Which of the crystals of space group P4/mmm has the wanted density

The task is to find which of 15 crystals of space group P4/mmm has a density of 17.59 g/cm³, to within 0.40 g/cm³. We work through the candidates one by one. The calculations use PET-MAD-S 1.6 in UPET 0.3.1. The following table lists the mean atomic mass of the candidates, which is already known.

```
candidate	mean atomic mass (u)
RhIr	147.56
GeSnSeS	75.59
Ba2NaTlI6	126.34
AlMo3	78.71
KNaF2	25.02
CaAg2IN	79.34
TaNbS2F4	51.75
InCuAu2	143.08
Lu6ZnInC2	125.40
K2PtBr4	84.70
HfNbC2	73.85
CuSn	91.13
CsRbPb2Cl6	84.55
Hf2H4SeS	59.01
BaSrCl4	61.12
```

The choice was guided by earlier results for crystals of space group P4/mmm. In that group, those with a higher mean atomic mass mostly have a higher density. For TaNbS2F4, the first candidate, we get 4.42 g/cm³. That value is too low. We move to a higher mean atomic mass and take RhIr, whose mean atomic mass is 147.56 u. The result is 17.53 g/cm³. That matches the target of 17.59 g/cm³ within the tolerance. The search ends with this crystal.